The minimum direct gap of InGaZnO4 (R3m) as a function of strain along [11-20] under uniaxial stress: work so far

At which strain along [11-20] under uniaxial stress does InGaZnO4 (R3m) reach a minimum direct gap of 1.02 eV, within 0.01 eV? We settle this with optPBE-vdW calculations done in VASP 6.6.1. Only the settings -4.5, -3, -1.5 and 0 % are available for runs.

A first run at 0 % yields 1.12 eV. The first run already used the setting at the end of the range, and its value came out too high. Only settings on one side remain, so the next run used -3 %, which gave 1.06 eV. A straight line through the last two runs reaches the target at about -5.0 %. The nearest setting available is -4.5 %, and it gives 1.02 eV. That meets the target of 1.02 eV within the tolerance, which ends the search after three runs.

All runs mentioned above appear in the table below, in the same order in which they were made.

```
strain (%)  minimum direct gap (eV)
0                              1.12
-3                             1.06
-4.5                           1.02
```